**Search among crystals of space group P-43m that contain selenium for a set maximum zone-centre phonon frequency without LO shift**

Search among 12 crystals of space group P-43m that contain selenium for a maximum zone-centre phonon frequency without LO shift of 186.26 cm⁻¹, tolerance 5.00 cm⁻¹. Method: PBEsol in GPAW, one candidate per run. The search starts from the known mean atomic mass of each crystal, listed here.

| candidate | mean atomic mass (u) |
|---|---|
| Mg4Se3S | 45.8 |
| Cd3HgSe4 | 106.7 |
| BaNa3LuSe4 | 77.5 |
| VCu3Se4 | 69.7 |
| Hg4Se3S | 133.9 |
| Mn4Se3S | 61.1 |
| Cd4TeSe3 | 101.8 |
| Cd4Se3S | 89.8 |
| Na3CaLuSe4 | 66.7 |
| Zn4TeSe3 | 78.3 |
| MgCd3Se4 | 84.7 |
| NbCu3Se4 | 74.9 |

Earlier results for crystals of space group P-43m that contain selenium show that a higher mean atomic mass mostly goes with a lower maximum zone-centre phonon frequency without LO shift. This guides the choice.

We start with Mn4Se3S. Result: 285.27 cm⁻¹.

Too high. We choose Cd3HgSe4, with a higher mean atomic mass of 106.7 u. It gives 183.83 cm⁻¹.

That matches the target of 186.26 cm⁻¹. This is the crystal sought.